# The formation energy of crystals of space group Cmmm that contain selenium: a search for a given value

Calculations with PBEsol in the unnamed code are performed on one candidate at a time to find which of 15 crystals of space group Cmmm that contain selenium has a formation energy of -0.1469 eV/atom, within 0.0300 eV/atom.

For each candidate, the volume per atom obtained in earlier calculations is given in the table below.

```
candidate   volume per atom (Å³)
TiNbSe4                     22.3
VBiSe4                      25.8
AlWSe2S2                    20.1
TaVSe5                      36.2
TaNb3Se8                    22.7
Pb6Te4SeS                   31.4
W2MoSe9                     31.7
TaInSe4                     25.4
AlWSe4                      21.8
Fe4TeSeO12                   9.5
TaBiSe4                     27.5
TaSbSe4                     26.3
NbBiSe4                     27.5
GaIn3Se4                    23.6
InSbSe4                     27.5
```

Earlier results for crystals of space group Cmmm that contain selenium show that those with a larger volume per atom mostly have a higher formation energy. This trend was used to guide the choice of candidates.

A value of -0.3268 eV/atom is found for the first candidate, TaBiSe4.

To raise the result, a crystal with a larger volume per atom is selected: Pb6Te4SeS (31.4 Å³). Its calculation yields -0.3956 eV/atom.

The rule of thumb is not borne out by Pb6Te4SeS, whose result lies further from the target. Factors other than the volume per atom are evidently involved, and further candidates are calculated. To raise the result, a crystal with a larger volume per atom is selected: TaVSe5 (36.2 Å³). Its calculation yields -0.1528 eV/atom.

This crystal meets the target within the tolerance and is thus the one being looked for.